## Screening films that contain gallium for a target ionisation energy

Among 9 films that contain gallium, one with an ionisation energy within 0.010 eV of 5.164 eV is sought. Calculations are performed with PBEsol in GPAW 26.7.0 for a single candidate at a time. The candidates and their mean nearest-neighbour distance, as known from earlier calculations, are given in the table below.

| candidate | crystal structure | film | mean nearest-neighbour distance (Å) |
|---|---|---|---|
| GaIn2As3(100) | I-4m2 | 4.2 Å | 2.5104 |
| GaInS3(010) | Cc | 10.0 Å | 2.2865 |
| NaGaTe2(101) | I4/mcm | 10.4 Å | 2.7441 |
| GaInAs2(010) | Cm | 8.3 Å | 2.4977 |
| Ga2InAs3(100) | Imm2 | 8.2 Å | 2.4798 |
| AlGa2As2P(11-20) | P3m1 | 6.0 Å | 2.4037 |
| Ga2SbAs(11-20) | R3m | 4.2 Å | 2.4704 |
| Al3Ga2InAs6(010) | Cm | 18.3 Å | 2.4644 |
| Ga3AlAs4(11-20) | P3m1 | 10.0 Å | 2.4419 |

In earlier results for films that contain gallium, the crystals with a larger mean nearest-neighbour distance mostly have a lower ionisation energy. The search makes use of this.

The search begins with GaIn2As3(100), which gives 5.073 eV. As the result falls short of the target, the next candidate should have a smaller mean nearest-neighbour distance. Al3Ga2InAs6(010), at 2.4644 Å, is chosen and yields 5.142 eV. A linear estimate from the last two results places the target near a mean nearest-neighbour distance of 2.4497 Å. The nearest remaining candidate is Ga3AlAs4(11-20), with 2.4419 Å, which yields 5.213 eV. The screening stops here without a result. Taken together, the computed values and the selection rule indicate a mean nearest-neighbour distance between 2.4419 Å and 2.4644 Å for the wanted crystal, and none of the candidates still untried lies in that range. The value closest to the target of 5.164 eV was 5.142 eV, obtained for Al3Ga2InAs6(010).